Finding a target band gap among crystals of space group P-43m that contain sulfur

This section looks for a band gap of 0.6 eV, within 0.1 eV, among 9 crystals of space group P-43m that contain sulfur. We compute the band gap of each candidate separately, with HSE06 in PySCF. Before these calculations, the structures were relaxed with a different method, PBEsol. The known mean atomic mass of the candidates is as follows.

| candidate | mean atomic mass (u) |
|---|---|
| Hg4TeS3 | 128.3 |
| Hg4Te3S | 152.2 |
| Cd4TeS3 | 84.2 |
| Cd3HgS4 | 83.3 |
| NbCu3S4 | 51.5 |
| TaCu3S4 | 62.5 |
| Cu4SO | 50.4 |
| NbAg3S4 | 68.1 |
| CdHg3S4 | 105.3 |

In earlier results for crystals of space group P-43m that contain sulfur, the mean atomic mass and the band gap mostly move in opposite directions. A higher mean atomic mass thus points to a smaller band gap. This guides the choice.

The search begins with Hg4Te3S, which gives a band gap of 0.0 eV.

Too low. The next candidate should have a lower mean atomic mass. Hg4TeS3, at 128.3 u, gives 0.0 eV.

The value falls short of the target. A lower mean atomic mass is called for. CdHg3S4 has 105.3 u and gives 0.6 eV.

This crystal meets the target of 0.6 eV. No more candidates need testing.